At what strain along [110] under uniaxial stress does SrLaGaO4 (I4mm) have a density of 6.45 g/cm³, within 0.01 g/cm³? WC runs in SIESTA are used to find out. The available settings are -1, 0, +1 and +2 %, and nothing in between can be run.

The first run, at 0 %, gives 6.42 g/cm³.

Because stretching a crystal usually lowers its density, a value that is too low calls for a move toward -1 %. There the result is 6.45 g/cm³.

Close enough to 6.45 g/cm³. The search stops after two runs.